## Matching a desired minimum direct gap within crystals that contain aluminium

Calculations with PBEsol in VASP 6.6.1 were performed for one candidate at a time, in order to identify among 11 crystals that contain aluminium one whose minimum direct gap is 0.372 eV, within 0.090 eV. Relaxation of the crystal structures had been carried out with r2SCAN before these calculations.

The following table gives the known mean atomic mass of every candidate.

| candidate | structure | mean atomic mass (u) |
|---|---|---|
| Al6SbAs3P2 | Cm | 48 |
| AlPO4 | C222_1 | 20 |
| Sc3AlGa2N6 | Cm | 32 |
| CaHfAl2O6 | P4/mmm | 37 |
| AlIn2N3 | C2/m | 50 |
| Al2GaAs3 | Imm2 | 58 |
| Al2B3As5 | C2 | 46 |
| HfAl2SnO6 | P4/mmm | 45 |
| Al3InSb2P2 | R3m | 63 |
| AlGa3In2N6 | P3m1 | 46 |
| AlInO3 | R-3c | 38 |

The selection was guided by earlier results for crystals that contain aluminium, in which a higher mean atomic mass is mostly accompanied by a smaller minimum direct gap.

1. The calculation for AlGa3In2N6, taken first, gave 0.532 eV.
2. As the value exceeded the target, AlIn2N3, whose mean atomic mass is higher at 50 u, was calculated next and gave 1.134 eV.
3. The calculation for AlIn2N3 contradicted the rule of thumb by moving away from the target. Other factors besides the mean atomic mass are therefore involved, and the search was continued. As the value exceeded the target, Al2GaAs3, whose mean atomic mass is higher at 58 u, was calculated next and gave 1.371 eV.
4. Against the rule of thumb, Al2GaAs3 led away from the target. The mean atomic mass is thus not the sole factor, and further candidates were considered. A crystal with a higher mean atomic mass was needed after this high value, and Al3InSb2P2, at 63 u, was calculated, giving 0.419 eV.

The target is met by Al3InSb2P2, at 0.419 eV.